Exercise: at which strain along [11-20] under uniaxial stress does the volume per atom of CrNiTe2 (P-3m1) reach 18.825 Å³, within 0.020 Å³? We answer this with calculations using PBEsol in VASP. The allowed settings are -3, -1.5, 0, +1.5 and +3 %. We cannot run a calculation at any other setting.

First, a run at 0 %. This gives 18.909 Å³. We have a value that is too high. It is known that stretching a crystal usually gives it more volume. This points to -3 % as the next setting. That run gives 18.724 Å³. By a linear estimate, the target is reached at about -1.4 %. We take -1.5 %, the nearest setting. The run gives 18.816 Å³. This value is close enough to the target of 18.825 Å³. The search stops here.